Volume per atom of WMoN2 (P6_3/mmc) as a function of strain along [1-100] under uniaxial stress

At which strain along [1-100] under uniaxial stress does the volume per atom of WMoN2 (P6_3/mmc) come to 9.94 Å³, within 0.01 Å³? Runs with PBEsol in Quantum ESPRESSO 7.5 were made to find out. The set of settings was fixed in advance at 0, +1, +2 and +3 %, so runs could be made at these values only.

A first run at +2 % gave 9.99 Å³. The next setting, 0 %, was chosen on the side indicated by the fact that stretching a crystal usually gives it more volume, as the value so far was too high. It gave 9.89 Å³. A linear estimate from the last two runs put the target at about +1.0 %. The run was made at +1 %, the nearest available, and gave 9.94 Å³. That met the target of 9.94 Å³ within the tolerance, so the search stopped.

All runs described above are listed below in the order in which they were made.

| strain (%) | volume per atom (Å³) |
|---|---|
| 2 | 9.99 |
| 0 | 9.89 |
| 1 | 9.94 |